We are looking for a minimum direct gap of 3.4 eV, within 0.1 eV, among 11 crystals of space group P3m1. The minimum direct gap is calculated for one crystal at a time, with PW91 in GPAW. The structures used here were relaxed beforehand with PBEsol. The table below gives the mean atomic mass of each candidate, which is known beforehand.

```
candidate   mean atomic mass (u)
InBN2                       38.4
AlGa2In3N6                  49.6
TiSiC2                      25.0
ScAl2GaN4                   28.1
ScGa2InN4                   44.4
ScAlN2                      25.0
BeCd3Se2S2                  71.0
Si7GeC8                     22.8
CaZnCd2O4                   49.3
BaHfS3                      82.4
ZnHgS2                      82.5
```

To choose the next candidate, we use a trend from earlier results for crystals of space group P3m1: where the mean atomic mass is higher, the minimum direct gap is mostly smaller.

Our first calculation is for BaHfS3, and it gives a minimum direct gap of 1.7 eV. Being below the target, the result points to a lower mean atomic mass. For AlGa2In3N6 (mean atomic mass 49.6 u), the calculation gave 0.2 eV. Contrary to what we expected, AlGa2In3N6 is further from the target. Clearly, more than the mean atomic mass matters. Since the result is too low, Si7GeC8 comes next. Its mean atomic mass of 22.8 u is lower. The calculation gives 3.4 eV. So this crystal is the one we were looking for.